Finding the strain along [110] under uniaxial stress at which Cr4AlCuSe8 (F-43m) reaches a set volume per atom

I search for the strain along [110] under uniaxial stress that gives Cr4AlCuSe8 (F-43m) a volume per atom of 20.718 Å³ (tolerance 0.020 Å³), calculating with PET-OMat-S in UPET 0.3.1. Runs are possible at -2, -1, 0, +1 and +2 % only, so I have to work with those points.

At +1 % the first run gives 20.896 Å³. Stretching a crystal usually gives it more volume. With the current value too high, that points me to 0 %, and the run there gives 20.813 Å³. The linear estimate from the last two runs is about -1.1 %. Nearest setting available: -1 %. Result: 20.729 Å³. The result matches the target of 20.718 Å³ closely enough, so I end the search.